Matching a desired volume per atom among crystals of space group C2/m

This search aims to find which of 9 crystals of space group C2/m reaches a volume per atom of 22.6 Å³, to within 0.5 Å³. The calculations use MACE-MPA-0 in MACE 0.3.16, one crystal after another.

What is known beforehand is the mean atomic mass of each crystal, listed in the table below.

| candidate | mean atomic mass (u) |
|---|---|
| Sc5Ga2N7 | 33.0 |
| Pd2W3Si4 | 97.4 |
| Zr3HfO8 | 48.3 |
| CoNiB2 | 34.8 |
| Rh3Te4 | 117.0 |
| CoNi4 | 58.7 |
| AlGaInN3 | 42.3 |
| SiGe3 | 61.5 |
| MgZnGeO4 | 32.3 |

The choice is guided by a trend seen in earlier results for crystals of space group C2/m: those with a higher mean atomic mass mostly have a larger volume per atom as well. To start with, MgZnGeO4 is calculated and gives 11.6 Å³. Being too low, the result points towards a higher mean atomic mass, so Pd2W3Si4 is tried next. Its mean atomic mass is 97.4 u, and it yields 14.1 Å³. Since the value is below the target, the search moves to a crystal with a higher mean atomic mass, namely Rh3Te4 (117.0 u), which gives 22.7 Å³. Rh3Te4 delivers 22.7 Å³, within range of 22.6 Å³, which brings the search to an end.